### A target maximum atomic spin moment among films that contain tungsten

Target: a maximum atomic spin moment of 1.929 μB, within 0.100 μB, among 11 films that contain tungsten. Each candidate is calculated with r2SCAN in the unnamed plane-wave code, one after the other. These calculations start from structures relaxed with another method, PBEsol. The following table lists the density of states near the Fermi level for each candidate, taken from earlier calculations.

```
candidate	crystal structure	film	DOS within 0.2 eV of the Fermi level (states/eV per atom)
MnCo2WP2(100)	Pmn2_1	7.1 Å	0.69
VWMo3C5(010)	–	14 Å, V at the surface	0.23
Zr3TiW2C6(11-20)	–	9 Å, Ti at the surface	0.33
MnCo2Ni2Pt2W(110)	–	8 Å, W at the surface	0.72
MnW(010)	Cmm2	8.5 Å	0.84
VWO4(100)	Cmmm	6.6 Å	0.34
TaWMo3C5(010)	–	14 Å, Ta at the surface	0.21
Mn2Ni5W3(110)	–	9 Å, Mn at the surface	0.70
CrW2MoN4(010)	Cm	7.1 Å	0.40
CoW(11-20)	WC type	4.0 Å	0.66
Nb2VWO8(010)	Cmm2	3.4 Å	0.19
```

The choice of candidate follows a trend from earlier results for films that contain tungsten: where the density of states near the Fermi level is higher, the maximum atomic spin moment is mostly larger as well. The first candidate is Mn2Ni5W3(110), with a maximum atomic spin moment of 3.933 μB. To lower the result, the search moves to a lower density of states near the Fermi level, choosing VWO4(100) (0.34 states/eV per atom). Its result is 1.037 μB. The linear estimate from the last two results is a density of states near the Fermi level of about 0.45 states/eV per atom. The closest remaining candidate is CrW2MoN4(010), with 0.40 states/eV per atom. It gives 1.914 μB. This crystal meets the target of 1.929 μB, found after three runs.